We looked among 15 crystals of three elements for one whose elastic constant C12 came to 117 GPa, within 3 GPa, calculating one candidate after another with PET-MAD-S 1.6 in UPET. For each candidate, the volume per atom was known from previous calculations. These values are collected in the following table.

```
candidate,structure,volume per atom (Å³)
GaAlP2,R3m,20.388
La2Be3Sb4,P-6m2,29.707
HfTaV4,R-3m,15.622
InAg2Sn,P-6m2,21.331
CuAg2Sn,P3m1,18.048
NaSbF4,R-3m,14.132
Hg2AsF,R3m,25.002
ReWS6,P4/mmm,24.998
GaInSb2,P3m1,31.994
TiTaRu2,Heusler,15.255
TiRuC,P-62m,11.032
MgHgS2,R3m,24.388
SrMg2N2,P-3m1,14.413
SiSnP2,I-42d,21.617
VZn6Mo,P4/mmm,13.702
```

This rule held for crystals of three elements in earlier results: those with a larger volume per atom mostly had a lower elastic constant C12. It shaped the order of the search.

The search began with CuAg2Sn, which gave 73 GPa. The result fell short, so a crystal with a smaller volume per atom came next. TiRuC, at 11.032 Å³, gave 214 GPa. Joining the last two results with a straight line suggested a volume per atom near 15.859 Å³. HfTaV4, at 15.622 Å³, was the nearest remaining choice and gave 100 GPa. Fitting a straight line to the two latest results gave a volume per atom of about 14.938 Å³. The nearest remaining candidate, TiTaRu2 with 15.255 Å³, yielded 117 GPa. This crystal met the target, and the search ended there.